We searched 10 crystals that contain aluminium for a crystal whose bulk modulus equals 50 GPa to within 1 GPa, calculating one candidate at a time with PET-OMat-S+D3(BJ) in UPET 0.3.1.

For each candidate, the formation energy was already available from earlier calculations and is listed here.

| candidate | structure | formation energy (eV/atom) |
|---|---|---|
| Al3GaIn2P6 | Cm | -0.4045 |
| AlIn2As2P | I-4m2 | -0.2460 |
| AlGa2In3Sb6 | P3m1 | -0.0305 |
| AlGaIn2S6 | R3 | -0.7640 |
| Y3Al3InSbN8 | Pm | -1.0693 |
| Al4AsP3 | Amm2 | -0.5309 |
| AlGa2SbAs2 | I-4m2 | -0.2375 |
| Al2AsP | Cm | -0.4910 |
| AlGaIn2As4 | P-4m2 | -0.2424 |
| Al5Ga3Sb2As6 | Cm | -0.2771 |

The choice was guided by earlier results for crystals that contain aluminium, in which a higher formation energy mostly went with a lower bulk modulus.

1. Starting with Al5Ga3Sb2As6, we obtained 65 GPa.
2. As the last result was too high, the search moved to a higher formation energy and took AlGa2In3Sb6 (-0.0305 eV/atom), giving 44 GPa.
3. The value was below the target. A crystal with a lower formation energy, AlGa2SbAs2 at -0.2375 eV/atom, was calculated next and yielded 62 GPa.

The search ended without a match. From the results obtained and the rule that guided the search, the formation energy of the wanted crystal was expected to lie between -0.2375 eV/atom and -0.0305 eV/atom, but none of the untried candidates fell in that range. The closest result was that of AlGa2In3Sb6, at 44 GPa.